Which biaxial strain in the (0001) plane gives In3AsPN (P3m1) the wanted mean nearest-neighbour distance

To find the biaxial strain in the (0001) plane that gives In3AsPN (P3m1) a mean nearest-neighbour distance of 2.3956 Å within 0.0010 Å, I ran PET-OMAD-S calculations in UPET. Settings other than 0, +1.5, +3 and +4.5 % cannot be run.

I started at 0 %, which gives 2.3766 Å. The value so far is too low. Since stretching a crystal usually moves its atoms apart, the next run was +1.5 %, which gave 2.3868 Å. The linear estimate from the last two runs is about +2.8 %. The closest setting available is +3 %, giving 2.3962 Å. This meets the target of 2.3956 Å within the tolerance, and the search stops after three runs.